Problem: which of 14 crystals of space group Fm-3m that contain oxygen has a lattice parameter a of 8.58 Å, within 0.02 Å? The lattice parameter a is calculated with r2SCAN+D3(BJ)-ATM in the unnamed code, one candidate at a time.

The table below gives the known mean atomic mass of each candidate.

```
candidate	mean atomic mass (u)
K2TaBiO6	56.4
K2TaNbO6	44.8
Sr2NbInO6	47.9
Ba2TaBiO6	76.1
Sr2NbAlO6	39.1
Ca2ScTaO6	40.2
Sr2TaAlO6	47.9
Sr2HfSnO6	56.8
Ba2HfTiO6	59.7
Ba2ScTaO6	59.7
Sr2ScNbO6	40.9
NaLaZr2O6	44.0
Ba2TaAlO6	57.9
Sr2NbGaO6	43.4
```

For crystals of space group Fm-3m that contain oxygen, earlier results indicate that the lattice parameter a is mostly larger where the mean atomic mass is higher. The choice of candidates follows this trend.

1. The first candidate is Sr2ScNbO6. Its lattice parameter a comes out at 8.08 Å.
2. The last result is too low, so the next candidate has a higher mean atomic mass: Ba2ScTaO6, with 59.7 u. It gives 8.22 Å.
3. The value is below the target. The next candidate, Ba2TaBiO6, has a higher mean atomic mass of 76.1 u and yields 8.59 Å.

Ba2TaBiO6 meets the target with 8.59 Å, after three runs.